To find which of 13 crystals of space group I4/mmm comes within 30 cm⁻¹ of a maximum zone-centre phonon frequency without LO shift of 163 cm⁻¹, I ran SevenNet-l3i5 in SevenNet 0.13.0 for one candidate at a time.

The table gives the known mean atomic mass of each candidate.

| candidate | mean atomic mass (u) |
|---|---|
| MgSc2O4 | 25 |
| Mg5Zn2O7 | 26 |
| InNi3 | 73 |
| BaMgAs | 79 |
| ZrHfTi2N4 | 53 |
| Mg3In2O5F2 | 35 |
| AlPd7 | 96 |
| Mg2Al5 | 26 |
| BaVBi2 | 152 |
| Al4CoNi2Pt | 60 |
| BaAl4 | 49 |
| Ta3NbIr4 | 176 |
| CsO2 | 55 |

Earlier results for crystals of space group I4/mmm point to a rule that holds for most of them: a higher mean atomic mass goes with a lower maximum zone-centre phonon frequency without LO shift. The candidates were picked on that basis. BaAl4 comes first. The calculation gives 299 cm⁻¹. The result is above the target, so I took InNi3, with a higher mean atomic mass of 73 u. It gives 239 cm⁻¹. The last two results give a linear estimate of about 103 u for the mean atomic mass. Among the remaining candidates, AlPd7 is nearest at 96 u. It gives 219 cm⁻¹. The linear estimate from the last two results is a mean atomic mass of about 160 u. The closest remaining candidate is BaVBi2, at 152 u, giving 161 cm⁻¹. So this crystal is the one that was wanted, and no further candidates need to be checked.